# Volume per atom of Ni2Cu3 (C2/m) as a function of biaxial strain in the (001) plane

Target: a volume per atom of 11.407 Å³ (within 0.020 Å³) for Ni2Cu3 (C2/m). The biaxial strain in the (001) plane is varied and each setting is calculated with PET-OMat-S in UPET 0.3.1. The entries for this crystal cover -2.4, -1.2, 0, +1.2 and +2.4 % and no other settings.

A first calculation at −2.4 % yields 11.044 Å³. So far the value is too low. It is known that stretching a crystal usually gives it more volume. Accordingly −1.2 % is tried next and yields 11.167 Å³. Drawing a straight line through the last two runs puts the target near +1.1 %. The closest available setting is +1.2 %, which gives 11.418 Å³. This satisfies the tolerance. No more settings are tried.